This section searches 11 films that contain oxygen for an ionisation energy of 7.262 eV within 0.100 eV. Each candidate is calculated in turn with PBE in VASP.

Earlier calculations give the mean nearest-neighbour distance of each candidate, as the following table lists.

\begin{tabular}{lrrr}
\hline
candidate & crystal structure & film & mean nearest-neighbour distance (Å) \\
\hline
SiO2(100) & rutile & 12.7 Å & 1.7546 \\
SnO2(001) & Pbcn & 10.6 Å & 2.0455 \\
CdSO4(100) & Pmn2\_1 & 13.2 Å & 1.6192 \\
MgCu2O3(100) & Pmmn & 8.1 Å & 1.9063 \\
HfTiO4(010) & P2\_1/m & 5.5 Å & 1.8689 \\
KIO4(001) & I4\_1/a & 6.5 Å & 1.9760 \\
TiSiO4(100) & Cmmm & 6.3 Å & 1.7638 \\
HfO2(001) & rutile & 4.8 Å & 1.9988 \\
YTaO4(100) & I-4m2 & 4.0 Å & 1.9689 \\
Sr2ZrTiO6(100) & I4/m & 8.5 Å & 2.0624 \\
La2WO6(11-20) & R-3 & 9.6 Å & 2.0195 \\
\hline
\end{tabular}

Earlier results for films that contain oxygen show that those with a larger mean nearest-neighbour distance mostly have a lower ionisation energy. This guides the choice of candidates.

The first candidate is HfO2(001), and its ionisation energy comes out as 4.756 eV. This is too low, so we turn to a crystal with a smaller mean nearest-neighbour distance: SiO2(100), with 1.7546 Å, which gives 8.549 eV. The last two results, joined by a straight line, point to a mean nearest-neighbour distance of about 1.8375 Å. Among the candidates left, HfTiO4(010) with 1.8689 Å is nearest, and its result is 7.301 eV. The result matches the target within the tolerance, which identifies this crystal as the one sought.